Calculations with MACE-MPA-0 in MACE are used to identify, among 10 crystals of space group R-3, a crystal with an elastic constant C11 of 184 GPa, within 8 GPa. Candidates are taken one at a time.

The candidates and their volumes per atom, taken from earlier calculations, are as follows.

<table>
<tr><th>candidate</th><th>volume per atom (Å³)</th></tr>
<tr><td>HfZnO3</td><td>11.9</td></tr>
<tr><td>KBiO3</td><td>18.1</td></tr>
<tr><td>Li16Ta2As8O</td><td>17.5</td></tr>
<tr><td>LiBiO3</td><td>13.0</td></tr>
<tr><td>Y6MoO12</td><td>14.0</td></tr>
<tr><td>Li2TaAsO6</td><td>10.0</td></tr>
<tr><td>Zn2SiSnO6</td><td>10.7</td></tr>
<tr><td>MgTiO3</td><td>10.6</td></tr>
<tr><td>Al10CoMo</td><td>14.7</td></tr>
<tr><td>MnFeBi2O6</td><td>12.6</td></tr>
</table>

The choice was guided by a trend found in earlier results for crystals of space group R-3: where the volume per atom is larger, the elastic constant C11 is mostly lower. Starting with Li16Ta2As8O, the calculated value is 70 GPa. This result is too low, so a crystal with a smaller volume per atom is taken next: Y6MoO12, with 14.0 Å³. It gives 209 GPa. A linear estimate from the last two results places the target near a volume per atom of 14.6 Å³. The closest remaining candidate is Al10CoMo (14.7 Å³), which gives 179 GPa. As the result lies within the tolerance, the search ended with this crystal.